Tuning the lattice parameter b of Cd5Te4S (R3m) by share of Te replaced by Se

Which share of Te replaced by Se gives Cd5Te4S (R3m) a lattice parameter b of 4.5052 Å, to within 0.0100 Å? Calculations with PBEsol in VASP are used to find out. Consider only 0, 25, 62.5, 75 and 100 %, since runs at any other setting are not possible here.

At 75 %, the calculation yields 4.3342 Å. The value is below the target, and a single point gives no direction. We therefore try 100 %, which gives 4.2733 Å. From the last two runs, a linear estimate gives 5 %. The run at the nearest setting, 0 %, yields 4.5075 Å. The value is accepted. In total, three runs were made.